### Search over biaxial strain in the (100) plane for a target mean nearest-neighbour distance in SiGe3 (P-4m2)

This search looks for the biaxial strain in the (100) plane that brings the mean nearest-neighbour distance of SiGe3 (P-4m2) to 2.3756 Å within 0.0020 Å. All runs use r2SCAN in the unnamed code. Runs are possible at -3, -2, -1 and 0 % only, so the answer has to be one of these settings.

A first run is made at 0 % and gives 2.4192 Å.

So far the result is too high, and because stretching a crystal usually moves its atoms apart, the search moves to -1 %. There the calculation gives 2.4038 Å.

Drawing a straight line through the last two results puts the target at about -2.8 %. Of the available settings, -3 % is nearest, and it gives 2.3754 Å.

This is within the tolerance, and the search ends after three runs.

All runs described above are listed below in the order in which they were made.

```
strain (%),mean nearest-neighbour distance (Å)
0,2.4192
-1,2.4038
-3,2.3754
```